This section asks one question. What share of Pb replaced by Cd gives PbS (rock salt) a volume per atom of 24.9 Å³, within 0.3 Å³? Runs with HSE06 in the unnamed plane-wave code settle it. The available settings are 0, 25, 50, 75 and 100 %. No others can be used.

The search begins at 0 %, with a result of 26.6 Å³. The search started from an extreme setting. That run gave a value that was too high. All remaining settings therefore lie on one side. The next choice was 25 %, which gave 25.1 Å³. The value falls within the tolerance. The search took two runs in all.